# Value of biaxial strain in the (001) plane giving a required band gap for HfSiGeN4 (Cm)

At which biaxial strain in the (001) plane does the band gap of HfSiGeN4 (Cm) reach 1.692 eV, within 0.010 eV? Calculations with PBE in Quantum ESPRESSO 7.5 answer this. The settings open to calculation are -2.4, -1.2, 0, +1.2 and +2.4 %, and no others.

A first run at 0 % yields 1.599 eV. The result lies below the target, and a single run gives no direction. The run at +1.2 % gives 1.478 eV. A linear estimate through the last two results gives about -0.9 %. Nearest available is -1.2 %: 1.663 eV. Going further, to -2.4 %, gives 1.692 eV. That is close enough to the target, so the search stops here.